**Searching crystals of three elements for a chosen minimum direct gap**

To find which of 9 crystals of three elements reaches a minimum direct gap of 9.32 eV, to within 0.10 eV, the candidates go through Hartree-Fock calculations in VASP one at a time. The atomic positions and cell shapes were taken from HSE06 relaxations done beforehand.

What is known in advance is the mean atomic mass of each candidate, given in the following table.

\begin{tabular}{lrr}
\hline
candidate & structure & mean atomic mass (u) \\
\hline
ScAgO2 & P6\_3/mmc & 46 \\
Ba3CdO4 & Amm2 & 74 \\
AlAgO2 & P6\_3/mmc & 42 \\
Nb2MoO8 & Cmm2 & 37 \\
Ba3PbO4 & Amm2 & 85 \\
In2Ge2O7 & C2/m & 44 \\
Ba3SnO4 & Amm2 & 74 \\
InAgO2 & P6\_3/mmc & 64 \\
Pt8SeS7 & P1 & 117 \\
\hline
\end{tabular}

Earlier results for crystals of three elements show that those with a higher mean atomic mass mostly have a smaller minimum direct gap. This guides the choice of the next candidate.

1. Calculated first, ScAgO2 yields a minimum direct gap of 11.92 eV.
2. The result lies above the target. We move to a crystal with a higher mean atomic mass, Ba3PbO4 (85 u), and get 9.45 eV.
3. The value is above the target, so the next choice is Pt8SeS7, with a higher mean atomic mass of 117 u, and it gives 9.38 eV.

That is close enough to the target to end the search, after three runs, with this crystal.